Among 11 crystals that contain gallium, the target is a band gap of 3.50 eV to within 0.10 eV. Calculations use r2SCAN in VASP 6.6.1 and treat one candidate at a time. Earlier calculations already provide the formation energy for each candidate. These values are:

```
candidate           formation energy (eV/atom)
AlGa6InSb8 (F-43m)                       -0.22
GaInS3 (P6_3/mmc)                        -0.65
Al2GaIn3N6 (P3m1)                        -0.62
Ga3AsP2 (P3m1)                           -0.49
Lu3GaO6 (R3)                             -3.36
Al2GaN3 (P3m1)                           -1.33
AlGaTl4Sb6 (Pm)                           0.00
Al3Ga2Sb4As (Imm2)                       -0.30
GaTlSb2 (P-4m2)                          -0.05
Ga2In2As3N (R3m)                         -0.22
GaIn2AsP2 (Cc)                           -0.40
```

Within crystals that contain gallium, earlier results link a higher formation energy to a smaller band gap in most cases. Candidates are chosen with this in mind.

The search begins with Al2GaIn3N6, which gives 0.58 eV.

To bring the value up, Lu3GaO6 is chosen for its lower formation energy of -3.36 eV/atom. It yields 4.44 eV.

That is too high, so a crystal with a higher formation energy comes next: Al2GaN3, with a formation energy of -1.33 eV/atom. It gives 3.53 eV.

This crystal meets the target of 3.50 eV, and the search stops here.